Which of 13 crystals that contain strontium has a Debye temperature of 317.73 K, within 9.00 K? The Debye temperature is calculated with PET-OMAD-S+D3(BJ) in UPET, one candidate at a time.

Earlier calculations provide the volume per atom listed below for each candidate.

\begin{tabular}{lr}
\hline
candidate & volume per atom (Å³) \\
\hline
SrCl2 (fluorite) & 26.496 \\
Sr2Ca2AsPBr2 (I4/mmm) & 26.502 \\
SrCaPBr (P4/mmm) & 26.029 \\
Sr4Se3S (Pm-3m) & 27.850 \\
SrSnO3 (cubic perovskite) & 13.125 \\
Na4SrCaV8O24 (P422) & 13.727 \\
NaSrIn3P4 (P-43m) & 26.266 \\
SrS (rock salt) & 25.610 \\
SrSe (rock salt) & 28.530 \\
SrCaAsBr (P4/mmm) & 27.041 \\
Sr2SeS (P4/mmm) & 27.100 \\
Sr4SeS3 (Pm-3m) & 26.358 \\
BaSrZnMoO6 (F-43m) & 12.505 \\
\hline
\end{tabular}

Among crystals that contain strontium, those with a larger volume per atom have mostly had a lower Debye temperature in earlier results, and the search uses this.

The search starts with BaSrZnMoO6, which gives 466.55 K. Too high. Next is a crystal with a larger volume per atom: SrS, at 25.610 Å³. It gives 334.55 K. Drawing a straight line through the two most recent results points to a volume per atom of roughly 27.280 Å³. Among the candidates left, Sr2SeS lies closest, at 27.100 Å³, and its calculation returned 295.21 K. Following a linear estimate, the target should lie at a volume per atom of about 26.247 Å³. No remaining crystal is closer to this than NaSrIn3P4, at 26.266 Å³. Its result is 200.93 K. Contrary to the rule of thumb, the result for NaSrIn3P4 moved away from the target, which shows that volume per atom is not all that counts. Since the value is too low, the next candidate should have a smaller volume per atom. SrCaPBr, with 26.029 Å³, gives 312.80 K. That is close enough to the target, and this crystal is the one looked for.